Target: a minimum direct gap of 1.56 eV, within 0.20 eV, among 11 crystals that contain nitrogen. Each candidate is calculated separately with rev-vdW-DF2 in Quantum ESPRESSO. Earlier calculations give the following values of the mean nearest-neighbour distance for the candidates.

```
candidate    structure  mean nearest-neighbour distance (Å)
HgPI2N            Amm2                                 2.25
InB2N3            R-3c                                 1.57
Al2B2AsN3        P-6m2                                 1.90
In2NCl          Pmn2_1                                 2.37
BN                 R3m                                 1.45
GaAlN2            Pmma                                 1.82
AlB5N6           P-62m                                 1.49
GaB3AsN3            Cm                                 1.57
InB5N6           P-62m                                 1.52
BN         zinc blende                                 1.57
AlBN2             Pmma                                 1.54
```

Among crystals that contain nitrogen, a larger mean nearest-neighbour distance mostly goes with a smaller minimum direct gap, according to earlier results. The choice of the next candidate follows this trend.

1. First, InB5N6 is calculated, giving 3.26 eV.
2. This is too high, so a crystal with a larger mean nearest-neighbour distance is next: GaAlN2, with a mean nearest-neighbour distance of 1.82 Å. It gives 1.92 eV.
3. A straight line through the previous two results gives a mean nearest-neighbour distance of about 1.90 Å for the target. Next is Al2B2AsN3 (1.90 Å), the nearest remaining, with 0.65 eV.

The closest result was that of GaAlN2, 1.92 eV. By the computed values and the search rule, the wanted mean nearest-neighbour distance lies between 1.82 Å and 1.90 Å. The list of untried candidates contains none in this range, and the search ends here without a match.